The question is at which biaxial strain in the (100) plane the density of BaTiO3 (P4mm) reaches 6.038 g/cm³, within 0.010 g/cm³. Calculations with PET-MAD-S 1.6 in UPET answer it. Calculations can be performed at -1.5, -0.75, 0, +0.75 and +1.5 % and at no other setting.

At 0 %, the first run gives 5.983 g/cm³. The current value is too low. It is known that stretching a crystal usually lowers its density. The next setting is chosen on that basis. The run uses -1.5 %. It gives 6.103 g/cm³. By a straight line through the last two points, the target lies near -0.69 %. -0.75 % is the nearest setting available. It yields 6.041 g/cm³. This value is within the tolerance around the target of 6.038 g/cm³. The search is complete after three runs.